**Finding the strain along [001] under uniaxial stress at which Mg3BN3 (P4/mmm) reaches a target band gap**

The task is to find the strain along [001] under uniaxial stress at which Mg3BN3 (P4/mmm) has a band gap of 0.388 eV, to within 0.006 eV. Each run uses LDA in ABINIT. All calculations start from structures that had been relaxed with HSE06. Runs can only be done at 0, +0.5, +1 and +1.5 %. Nothing in between is available.

We start at 0 % and obtain 0.348 eV.

Run 1 was at an end of the available range. The value was too low. The search continues on the one remaining side. Setting +0.5 % gives 0.391 eV. This meets the tolerance, which ends the search after two runs.